## Finding a target maximum zone-centre phonon frequency without LO shift among crystals of space group Cmmm

We search 15 crystals of space group Cmmm for one whose maximum zone-centre phonon frequency without LO shift equals 163 cm⁻¹ within 20 cm⁻¹. Each candidate in turn gets a calculation with PBE in VASP.

The following table collects the volume per atom of the candidates, as earlier calculations give it.

\begin{tabular}{lr}
\hline
candidate & volume per atom (Å³) \\
\hline
BaCaZr2O6 & 14.470 \\
Mg3SnO4 & 11.600 \\
AgMo3 & 16.247 \\
HfMo & 18.366 \\
TiV & 15.165 \\
YTaO4 & 13.529 \\
Ge3SnO8 & 10.450 \\
Ta2S5 & 24.728 \\
LiTa2AgO6 & 12.122 \\
ScNbO4 & 12.132 \\
NiAg3 & 16.044 \\
TiW & 16.170 \\
NbV & 15.895 \\
MoGeO4 & 10.604 \\
Cs3RbCl4 & 35.940 \\
\hline
\end{tabular}

Among crystals of space group Cmmm, a larger volume per atom mostly goes with a lower maximum zone-centre phonon frequency without LO shift, as earlier results show. The search uses this to choose its candidates.

For AgMo3, the first candidate, the calculated maximum zone-centre phonon frequency without LO shift is 243 cm⁻¹. This is too high, so the next candidate has a larger volume per atom: HfMo, with 18.366 Å³. It gives 169 cm⁻¹. With this result, the search has found the crystal it needs.